### Selecting from sheets that contain hafnium by minimum direct gap

Which of 14 sheets that contain hafnium has a minimum direct gap of 2.27 eV, within 0.08 eV? The minimum direct gap is calculated for one candidate at a time with PBE in GPAW 26.7.0.

Known values of mean nearest-neighbour distance, from earlier calculations, are collected in the table below for all candidates.

```
candidate    mean nearest-neighbour distance (Å)
ZrHf3Te4Se4                                 2.75
Hf2IBrN2                                    2.43
HfW2Se3S3                                   2.50
ZrHfN2Cl2                                   2.34
HfBrN                                       2.35
Hf2TiSeS5                                   2.50
HfPtS4                                      2.46
ZrHfTe2Se2                                  2.76
Hf2SnSeS5                                   2.56
HfSnSe2S2                                   2.61
HfSe2                                       2.69
HfSn3Se4S4                                  2.63
HfSn2Se3S3                                  2.60
Hf2SeS3                                     2.58
```

In earlier results for sheets that contain hafnium, those with a larger mean nearest-neighbour distance were mostly the ones with a smaller minimum direct gap. This is used to pick the next candidate. A first calculation, for HfBrN, yields a minimum direct gap of 2.10 eV. Too low. Moving to a smaller mean nearest-neighbour distance, the next choice is ZrHfN2Cl2 (2.34 Å), which yields 2.27 eV. The target of 2.27 eV is met within the tolerance by this crystal, and no further candidates are needed.